# Tuning the mean nearest-neighbour distance of BaO2 (I4/mmm) by strain along [110] under uniaxial stress

To find the strain along [110] under uniaxial stress giving BaO2 (I4/mmm) a mean nearest-neighbour distance of 1.906 Å (tolerance 0.001 Å), a series of PET-OMat-S calculations was run in UPET. Calculations are available only at the following settings: -1.5, 0, +1.5 and +3 %.

At +3 %, the calculated value is 1.899 Å.

Run 1 was made at an extreme setting. Its result falls short of the target, which leaves the settings on one side as the only candidates. +1.5 % follows and yields 1.902 Å.

A straight line through the last two points meets the target at about −0.5 %, so the next run is at 0 %, the nearest available setting. It gives 1.906 Å.

This meets the target of 1.906 Å within the tolerance, and the search stops here.

The following table lists all runs in chronological order.

```
strain (%)  mean nearest-neighbour distance (Å)
3                                         1.899
1.5                                       1.902
0                                         1.906
```